Which of the films that contain sodium reaches a given surface energy

This part of the data set asks which of 8 films that contain sodium has a surface energy of 0.539 J/m², within 0.020 J/m². The surface energy is calculated for one candidate at a time with PET-MAD-S 1.6+D3(BJ) in UPET.

For each candidate, the mean nearest-neighbour distance is already known from previous calculations. These values are listed below.

| candidate | crystal structure | film | mean nearest-neighbour distance (Å) |
|---|---|---|---|
| NaSnN(11-20) | P6_3mc | 6.6 Å | 2.1372 |
| NaBr(001) | rock salt | 14.8 Å | 2.9239 |
| Na4ZnCdS4(001) | I222 | 16.3 Å | 2.5413 |
| Na2PdC2(11-20) | P-3m1 | 8.9 Å | 1.8911 |
| NaLi2Sc3N3Cl3(010) | Cm | 10.0 Å | 2.1687 |
| Na3Li3I2Cl4(110) | P2/m | 3.5 Å | 2.4300 |
| NaBiS2(010) | Fdd2 | 11.6 Å | 2.6575 |
| NaS(11-20) | P6_3/mmc | 6.7 Å | 2.4414 |

Within films that contain sodium, previous results show an opposite trend between the two properties: as the mean nearest-neighbour distance increases, the surface energy mostly decreases. The next candidate is chosen with this in mind.

The search begins with NaS(11-20), which gives 0.630 J/m². To bring the result down, the search picks a crystal with a larger mean nearest-neighbour distance: NaBiS2(010) (2.6575 Å). It gives 0.453 J/m². By a linear estimate from the last two results, the target corresponds to a mean nearest-neighbour distance near 2.5525 Å. The closest remaining candidate is Na4ZnCdS4(001) (2.5413 Å), which yields 0.467 J/m². The search ends here without a match. Judging by the results so far and by the rule that guided the search, the wanted crystal should have a mean nearest-neighbour distance between 2.4414 Å and 2.5413 Å, but none of the untried candidates lies in that range. The closest result was that of Na4ZnCdS4(001), at 0.467 J/m².